# Finding the pressure that gives NiSi2 (fluorite) a target maximum zone-centre phonon frequency without LO shift

The question is at which pressure the maximum zone-centre phonon frequency without LO shift of NiSi2 (fluorite) reaches 378.52 cm⁻¹, within 2.00 cm⁻¹. I answered it with PBEsol calculations in Quantum ESPRESSO 7.5. For this I'm restricted to runs at 0, 4, 8, 12 and 16 GPa.

First I tried 0 GPa. That gives 329.96 cm⁻¹. A run at one limit of the range gave a value that is too low. The search can only move inward from there. Next comes 4 GPa, with a result of 345.25 cm⁻¹.

A straight line through the last two runs reaches the target at about 12.7 GPa. The nearest setting I can use is 12 GPa, which gives 371.97 cm⁻¹. That step went the right way but not far enough, so I went further, to 16 GPa. It gives 383.92 cm⁻¹. So the search ends without a match. The neighbours 12 GPa and 16 GPa straddle 378.52 cm⁻¹, and neither is close enough. I would report 16 GPa, which gave 383.92 cm⁻¹, and note that a linear estimate places the target near 14.2 GPa.